We want the mean nearest-neighbour distance of SiC (zinc blende) at 1.8884 Å, within 0.0004 Å, and need the biaxial strain in the (111) plane that gets us there. Method: PBEsol, program: VASP 6.6.1. The available settings are limited to -0.5, 0, +0.5 and +1 %, and the answer must be sought among these.

We started at -0.5 % and got 1.8805 Å. With the value too low and knowing that stretching a crystal usually moves its atoms apart, we step over to 0 %. That run gives 1.8876 Å. The last step went the right way but not far enough, so we went on to +0.5 %. It gives 1.8886 Å. That matches 1.8884 Å within the tolerance. Search finished. If we interpolate between the runs, the exact value of 1.8884 Å falls at about +0.400 %.